At what share of S replaced by Te does In2S3 (single layer) reach a film height of 6.43 Å, within 0.05 Å? To find out, I run calculations with PBE in VASP. For reference, the settings that can be run are 0, 16.7, 66.7, 83.3 and 100 %. Values in between cannot be computed directly.

The run at 83.3 % comes out at 6.93 Å. This is above the target. To see how the value responds, I run at 100 % as well and get 7.08 Å.

A linear estimate from the last two points puts the target near 28 %. I run at 16.7 %, the closest setting, and get 6.42 Å. This lies within the tolerance of the target, so the search ends here.